## Screening crystals that contain nitrogen for a target mean nearest-neighbour distance

Of 12 crystals that contain nitrogen, the aim was to identify one with a mean nearest-neighbour distance of 2.29 Å, to within 0.02 Å. The mean nearest-neighbour distance was obtained with PBE in VASP, candidate by candidate.

The search made use of the mean atomic mass, known for every candidate, as listed in the following table.

| candidate | structure | mean atomic mass (u) |
|---|---|---|
| Y2Sc4Al3GaIn2N12 | C2 | 37.75 |
| GaIn2N3 | I4/mmm | 56.90 |
| GaFe3N | Pm-3m | 50.25 |
| Li3Ag3AsN | P3m1 | 54.17 |
| Hf3C3N8 | Imm2 | 48.83 |
| Al3BN4 | Cmc2_1 | 18.47 |
| SrRuN2 | P4/nmm | 54.18 |
| NbBrN | Cmmm | 62.27 |
| Mn3Co3N8 | R-3m | 32.40 |
| ZnSnN2 | P3m1 | 53.03 |
| ZrTaNb2N4 | Cm | 64.25 |
| Zr2HfCN2 | C2/c | 66.83 |

The choice was guided by earlier results for crystals that contain nitrogen, in which a higher mean atomic mass mostly went with a larger mean nearest-neighbour distance.

1. The search began with GaIn2N3, which gave 2.20 Å.
2. This was too low, so a crystal with a higher mean atomic mass was tried next: NbBrN, with a mean atomic mass of 62.27 u. It gave 2.24 Å.
3. To bring the value up, the search moved to a higher mean atomic mass: ZrTaNb2N4, with 64.25 u, gave 2.23 Å.
4. Contrary to the rule of thumb, ZrTaNb2N4 moved the result away from the target. The mean atomic mass evidently did not decide the outcome on its own, and the search went on. As the result lay below the target, Zr2HfCN2 was taken next for its higher mean atomic mass of 66.83 u, and it gave 2.28 Å.

This crystal therefore matched the target of 2.29 Å, and the search was complete after four runs.